The question is at which biaxial strain in the (001) plane the in-plane stress of Mn2AsP (Pmc2_1) reaches 1.467 GPa, within 0.200 GPa. I answered it with calculations using SevenNet-0 in SevenNet. As for the grid, it covers -1.5, -0.75, +0.75 and +1.5 % and nothing in between, since no other settings could be run.

A first run at -1.5 % yields -2.329 GPa.
Given that more stretching needs more tensile stress and that the result is too low, -0.75 % is next. That run returned -1.160 GPa.
Linearly, the last two runs point to about +0.94 %. I used +0.75 %, the nearest setting, and got 1.072 GPa.
Since the change was in the right direction but too small, +1.5 % comes next, with 2.171 GPa.
Since +0.75 % and +1.5 % are adjacent settings and their results straddle 1.467 GPa without either landing within tolerance, there is nothing more to try. The nearest is +0.75 %, giving 1.072 GPa. Drawing a straight line between the two gives about +1.02 %.